### PdTe2 (CdI2 type): adjusting biaxial strain in the (0001) plane to reach a chosen mean nearest-neighbour distance

We determine the biaxial strain in the (0001) plane for which the mean nearest-neighbour distance of PdTe2 (CdI2 type) equals 2.7372 Å within 0.0020 Å, and we do so by running PET-MAD-S 1.6 calculations in UPET. We can only run the calculations at -2.4, -1.2, 0, +1.2 and +2.4 %.

The search starts at 0 %, where the result is 2.7254 Å. So far the result is too low. We know that stretching a crystal usually moves its atoms apart. This points to +2.4 %, which yields 2.7479 Å. A straight line through the last two runs reaches the target at about +1.3 %. The nearest available setting is +1.2 %, which gives 2.7364 Å. This meets the target of 2.7372 Å within the tolerance, and the search finishes after three runs.